Our task concerns AlN (wurtzite). We look for the strain along [0001] under uniaxial stress at which its phonon-limited hole mobility at 300 K is 59 cm²/(V s), within 3 cm²/(V s). The calculations use r2SCAN and run in VASP 6.6.1. For the mobility, the bands were fitted to HSE06 in VASP, and the electron–phonon couplings come from a GGA in Quantum ESPRESSO. Keep in mind that only a few settings are available. They are -2, -1, 0, +1 and +2 %.

Let us start with 0 %. The result is 73 cm²/(V s).

The result is above the target. We do not yet know the direction to move. We try -1 % and get 77 cm²/(V s).

The result moved in the wrong direction. The next run is on the other side, at +1 %. It gives 61 cm²/(V s).

This value lies within the tolerance. The search ends after three runs.